Crystals of the CdI2 type with a target density: a computational search

To identify which of 9 crystals of the CdI2 type has a density of 4.1 g/cm³ within 0.3 g/cm³, we compute the density of individual candidates sequentially with PBE+D3(BJ) in VASP.

The table below lists the previously known mean atomic mass of each candidate.

| candidate | mean atomic mass (u) |
|---|---|
| Mg2C | 20.2 |
| PtS2 | 86.4 |
| AgI2 | 120.6 |
| MgBr2 | 61.4 |
| WSe2 | 113.9 |
| Na2F | 21.7 |
| Ta2C | 124.6 |
| TaS2 | 81.7 |
| NbTe2 | 116.0 |

For crystals of the CdI2 type, prior data suggest that the mean atomic mass and the density rise together: a higher mean atomic mass mostly coincides with a higher density. This relation is used to guide the search.

1. We begin with Mg2C, for which the density comes out as 2.1 g/cm³.
2. With the result too low, Na2F is selected for its higher mean atomic mass (21.7 u). Its calculated value is 1.9 g/cm³.
3. Contrary to the rule of thumb, Na2F moved the result away from the target. Evidently the mean atomic mass does not account for everything, and the search goes on. With the result too low, TaS2 is selected for its higher mean atomic mass (81.7 u). Its calculated value is 7.3 g/cm³.
4. With the result too high, MgBr2 is selected for its lower mean atomic mass (61.4 u). Its calculated value is 3.9 g/cm³.

With this result, the desired crystal has been found after four runs in total.